Minimum direct gap across crystals that contain aluminium: searching for a target value

The question is which of 13 crystals that contain aluminium has a minimum direct gap of 4.7 eV, within 0.2 eV. The minimum direct gap is calculated with optB88-vdW in CP2K, one candidate at a time. Before these calculations, the structures had been relaxed with a different method, PBEsol. The mean atomic mass of each candidate, known in advance, is listed here.

```
candidate	structure	mean atomic mass (u)
KAlSiO4	P6_3	22.59
GaAlN2	P3m1	31.18
Al2GaP3	P3m1	36.10
Y3Al2GaN6	P3m1	39.54
Sc3AlInN5	R3m	34.67
Ga3AlAs4	P3m1	66.98
Al5In3Sb4As2P2	Cm	73.64
Al2GaAs3	Imm2	58.08
LiAlO2	P4_12_12	16.48
GaAlN2	P4/mmm	31.18
GaAlN2	Cm	31.18
ScAlN2	R3m	24.99
Al2GaInBP5	R3m	40.42
```

Looking at earlier results for crystals that contain aluminium, the ones with a higher mean atomic mass mostly show a smaller minimum direct gap, so the mean atomic mass serves as a guide in the choice.

First up is Y3Al2GaN6, with a minimum direct gap of 1.7 eV.

Too low. A lower mean atomic mass should help, so LiAlO2 is next, with a mean atomic mass of 16.48 u, and it gives 4.8 eV.

So this crystal is the one, found after two runs.